This section describes a search among 16 point defects in crystals that contain platinum for a change in volume per atom of -4.849 %, within a tolerance of 0.300 %. Each candidate was calculated in turn with rev-vdW-DF2 as implemented in VASP.

The following table lists the distance to the site's neighbours of each candidate, taken from earlier calculations.

```
candidate    crystal structure                                         defect  mean distance to neighbours (Å)
Pt3Se4S2                  P3m1                     Sb-doped, cell of 36 atoms                             2.66
Pt2TeSeS2                 P3m1                     Sb-doped, cell of 24 atoms                             2.67
Pt2TeSe3                  P3m1                                        16.7% I                             2.80
PtMoTeSe3                 P3m1                     Bi-doped, cell of 24 atoms                             2.88
HfPt3Te4Se4               P3m1                      P-doped, cell of 36 atoms                             2.38
PtTeSe                    C2/m                                         25% In                             2.76
Pt2SnSe6                 P-3m1                                       12.5% In                             2.73
TaPtSe4                  P-3m1                      I-doped, cell of 24 atoms                             2.75
TiPtSe2S2                P-3m1                     Ga-doped, cell of 24 atoms                             2.46
Pt3TeSe5                  P31m                     Ga-doped, cell of 27 atoms                             2.62
Pt5Se3S7                  P3m1                                         20% Fe                             2.38
PtSnSe4                  P-3m1                     Cr-doped, cell of 24 atoms                             2.54
PtSiSnC                    R3m                                       12.5% As                             1.96
Pt3Se5S                   P3m1                                          5% Sb                             2.65
PtTe                      R-3m  25% P, +1% biaxial strain in the (0001) plane                             2.40
PtPBr                     P3m1                      C-doped, cell of 27 atoms                             1.98
```

Earlier results for point defects in crystals that contain platinum show that those with a larger distance to the site's neighbours mostly have a larger change in volume per atom. We use this to guide the choice of candidates. The first candidate is Pt3Se5S with 5% Sb, whose change in volume per atom comes out as 0.430 %. This is too high, so the next candidate should have a smaller distance to the site's neighbours. We chose C-doped PtPBr, with a distance to the site's neighbours of 1.98 Å, which gives -4.569 %. With this result, the crystal is identified after two runs.